At what share of Si replaced by Sn does the lattice parameter a of SiC (zinc blende) reach 4.5299 Å, to within 0.0300 Å? We answer this with calculations using PET-OMAD-S in UPET. In this exercise the calculations can be carried out only at the settings 0, 25, 50, 75 and 100 %, so the answer must be chosen from among these values.

Starting at 100 %, we find 5.0335 Å. The value from the first run, made at an extreme setting, is too high. Because no setting lies further out on that side, the search must turn toward the others, and the next run, with 50 %, gives 4.6885 Å. Drawing a straight line through the last two results, we expect the target near 27 %. We therefore run at 25 %, the closest setting available, and obtain 4.5237 Å. The run at 25 % gives 4.5237 Å, which is close enough to 4.5299 Å, so the search ends after three runs.